### Volume per atom of MnPt3 (Cu3Au type) as a function of pressure

We sought the pressure at which the volume per atom of MnPt3 (Cu3Au type) reaches 13.897 Å³ within 0.030 Å³, using LDA calculations in GPAW 26.7.0. Calculations are available only at the following settings: 0, 3, 6 and 12 GPa.

At 0 GPa, the calculation gives 14.137 Å³. Because pressure lowers the volume per atom, a value that is too high indicates on which side the target lies. The next run was therefore made at 3 GPa and yielded 13.982 Å³. The straight line through the last two points meets the target at roughly 4.6 GPa. We therefore ran 6 GPa, the nearest available setting, and obtained 13.837 Å³. Although the target of 13.897 Å³ is bracketed by the results at the adjacent settings 3 GPa and 6 GPa, neither result lies within the tolerance. Of the two, 6 GPa comes closest, giving 13.837 Å³. Interpolating linearly between them places the target near 4.8 GPa.